# Setting the density of Na2PdC2 (P-3m1) through adjustment of the biaxial strain in the (0001) plane

The aim is to find the biaxial strain in the (0001) plane at which the density of Na2PdC2 (P-3m1) reaches 3.198 g/cm³, to within 0.010 g/cm³. This is answered with PBEsol calculations in VASP. Calculations can be run only at the following settings: -1.2, 0, +1.2 and +2.4 %.

At 0 %, the starting point, the result is 3.265 g/cm³.

The value so far is too high. Since stretching a crystal usually lowers its density, the next setting lies on the side this indicates, and +1.2 % gives 3.192 g/cm³.

This is within tolerance of the target, so the search ends here.